### Exercise: screening crystals of space group Cmc2_1 that contain silicon for a chosen bulk modulus

Which of 11 crystals of space group Cmc2_1 that contain silicon has a bulk modulus of 172.94 GPa, within 5.00 GPa? I calculate the bulk modulus with PET-OMat-S in UPET, one candidate at a time.

From earlier calculations I already know the volume per atom of every candidate:

| candidate | volume per atom (Å³) |
|---|---|
| Pd4Si3Ge | 15.5 |
| Pd3PtSi2Ge2 | 15.9 |
| Si2Ge3Sn | 24.2 |
| Ag2SiTe3 | 31.3 |
| Li2La2Si2Pb | 23.4 |
| Pd3PtSi4 | 15.1 |
| Zr2TaCo2Si3 | 15.0 |
| ZrTi3Si4 | 15.7 |
| CoPt3Si4 | 14.4 |
| Li2La2Si2Sn | 22.9 |
| Li2La2GaSi2 | 21.7 |

Among crystals of space group Cmc2_1 that contain silicon, earlier results show that a larger volume per atom mostly comes with a lower bulk modulus. So I use the volume per atom to decide which candidate to try.

I begin the search with Pd3PtSi4 and obtain 151.38 GPa.

Too low. The next candidate should have a smaller volume per atom, so I pick CoPt3Si4 (14.4 Å³), which gives 178.07 GPa.

Too high. The next candidate should have a larger volume per atom, so I pick Zr2TaCo2Si3 (15.0 Å³), which gives 171.94 GPa.

The result for Zr2TaCo2Si3 is 171.94 GPa, which meets the target. I stop here after three runs.